**Which pressure gives Ni7PtSi8 (Cm) the wanted lattice parameter a**

At which pressure does the lattice parameter a of Ni7PtSi8 (Cm) reach 11.3375 Å, within 0.0090 Å? We answer this with PBE calculations in VASP. The calculations can be set up for the following settings and no others: 0, 2.5, 5 and 7.5 GPa.

We start at 0 GPa and obtain 11.3946 Å. It is known that pressure usually shortens the lattice parameters. The value so far is too high, so the next run uses 5 GPa, with a result of 11.2734 Å. Fitting a straight line to the last two results puts the target near 2.4 GPa. The run at 2.5 GPa, the nearest setting, gives 11.3320 Å. The run at 2.5 GPa gives 11.3320 Å and meets the target. In total the search needed three runs.